Searching among crystals of space group Imm2 that contain oxygen for a prescribed formation energy

Which of 12 crystals of space group Imm2 that contain oxygen attains a formation energy of -0.82 eV/atom, within a tolerance of 0.07 eV/atom? Candidates are calculated in turn, at the PBE level in SIESTA. The table below lists the volume per atom of each candidate, taken from calculations carried out previously.

```
candidate,volume per atom (Å³)
ScPb2BiO6,15.4
TiTa2VO8,11.4
BaSrCuO3,16.3
TiTa2CrO8,11.3
Na2Bi2S3O,22.4
Zn4CdO5,13.0
Zn3Cd2O5,14.0
ZrTi2NbO8,11.7
Mg2Zn3O5,12.4
ScSn2BiO6,15.6
TiTa2IrO8,11.5
BaSrHf2O6,14.5
```

The choice is guided by earlier results for crystals of space group Imm2 that contain oxygen, in which the formation energy is mostly higher where the volume per atom is larger.

The calculation for BaSrCuO3, the first candidate, yields -2.13 eV/atom. Being too low, the result points towards a larger volume per atom. The choice falls on Na2Bi2S3O (22.4 Å³), which gives -0.85 eV/atom. This crystal therefore meets the requirement, and the search is complete.